Which of 15 crystals that contain tungsten has a maximum zone-centre phonon frequency without LO shift of 440.7 cm⁻¹, within 6.0 cm⁻¹? We calculate the maximum zone-centre phonon frequency without LO shift with SevenNet-l3i5+D3(BJ) in SevenNet 0.13.0, one candidate at a time.

We already know the mean nearest-neighbour distance of each candidate from earlier calculations:

<table>
<tr><th>candidate</th><th>structure</th><th>mean nearest-neighbour distance (Å)</th></tr>
<tr><td>WSeS</td><td>R3m</td><td>2.45</td></tr>
<tr><td>WS2</td><td>P6_3/mmc</td><td>2.41</td></tr>
<tr><td>WMo2Se3S3</td><td>Cm</td><td>2.45</td></tr>
<tr><td>Rb3W2Cl9</td><td>P6_3/mmc</td><td>2.64</td></tr>
<tr><td>W3MoSe2S6</td><td>Cm</td><td>2.42</td></tr>
<tr><td>WMoSe2S2</td><td>P-6m2</td><td>2.47</td></tr>
<tr><td>WSnS4</td><td>P-6m2</td><td>2.50</td></tr>
<tr><td>WMoSe2S2</td><td>Pm</td><td>2.45</td></tr>
<tr><td>W3MoTe2Se6</td><td>Pm</td><td>2.57</td></tr>
<tr><td>WSe2</td><td>P6_3/mmc</td><td>2.54</td></tr>
<tr><td>W2Mo2SeS7</td><td>P3m1</td><td>2.42</td></tr>
<tr><td>WMoTeSe3</td><td>C2/m</td><td>2.56</td></tr>
<tr><td>WMo3S8</td><td>Pm</td><td>2.40</td></tr>
<tr><td>WMoSe2S2</td><td>P3m1</td><td>2.45</td></tr>
<tr><td>WS2</td><td>R3m</td><td>2.41</td></tr>
</table>

Earlier results for crystals that contain tungsten link the two properties the opposite way: a larger mean nearest-neighbour distance mostly comes with a lower maximum zone-centre phonon frequency without LO shift. This holds for crystals that contain tungsten, and we use it to guide the choice. The first candidate is WMoSe2S2 (P3m1). Its maximum zone-centre phonon frequency without LO shift comes out as 419.1 cm⁻¹. The result is too low. We move to a smaller mean nearest-neighbour distance and take W3MoSe2S6 (2.42 Å). It gives 424.9 cm⁻¹. Too low. The next candidate should have a smaller mean nearest-neighbour distance. We choose WS2 (P6_3/mmc), whose mean nearest-neighbour distance is 2.41 Å, and get 438.7 cm⁻¹. The search is over after three runs: this crystal is the one we were looking for.